For CuHClF (R3m), which biaxial strain in the (0001) plane brings the mean nearest-neighbour distance to 1.5490 Å, within 0.0007 Å? We calculate it with r2SCAN+D4, using the unnamed code. The available runs are at -1, 0, +1 and +2 % only.

The first calculation is at 0 %, and it gives 1.5443 Å.

The value so far is too low. Since stretching a crystal usually moves its atoms apart, the next setting to try is +2 %, and it gives 1.5534 Å.

The linear estimate from the last two runs is about +1.0 %. The nearest setting we can use is +1 %: 1.5487 Å.

That is inside the tolerance. No further runs are needed.